The effective hole mass of crystals of four elements: a targeted search

The aim is to find, among 17 crystals of four elements, a crystal whose effective hole mass is 0.34 mₑ to within 0.05 mₑ. Candidates were calculated one after another using PBEsol in VASP. The table below gives, for each candidate, the minimum direct gap obtained in earlier calculations.

| candidate | structure | minimum direct gap (eV) |
|---|---|---|
| Pb2SbPO6 | Pmm2 | 0.840 |
| Ba3HfTi2O9 | P-3m1 | 2.296 |
| BaCdAsF | P4/nmm | 0.891 |
| YSc2GaN4 | Pmmm | 0.454 |
| Mg2AlTlBr8 | Cmmm | 1.756 |
| Ca2TaBiO6 | C2/m | 2.448 |
| AlIn3AsP3 | P3m1 | 0.573 |
| ZnAg2SiS4 | Pmn2_1 | 1.343 |
| CsCNO | Pnma | 4.489 |
| Sc2AlGa2N5 | C2/m | 1.508 |
| NaCuH2S2 | C2 | 2.652 |
| ScAl3Ga4N8 | Pm | 2.721 |
| KScHf2O6 | I-42m | 3.256 |
| TaNbH2O6 | R-3 | 2.634 |
| Ti2SiPb3O9 | P4/mmm | 1.146 |
| TiSi4GeN8 | Pm | 2.210 |
| Cu2B2SeS3 | C2 | 1.472 |

The selection is guided by earlier results for crystals of four elements: in these, a larger minimum direct gap mostly goes with a larger effective hole mass.

1. The search begins with Ba3HfTi2O9, which gives 1.12 mₑ.
2. To lower the result, a candidate with a smaller minimum direct gap is needed. Ti2SiPb3O9, at 1.146 eV, gives 0.40 mₑ.
3. The last two results define a straight line. It reaches the target at a minimum direct gap of about 1.050 eV. Among those left, BaCdAsF is closest, at 0.891 eV, and gives 0.35 mₑ.

Since the value is within the tolerance, this crystal is identified as the one sought, and no further candidates need to be examined.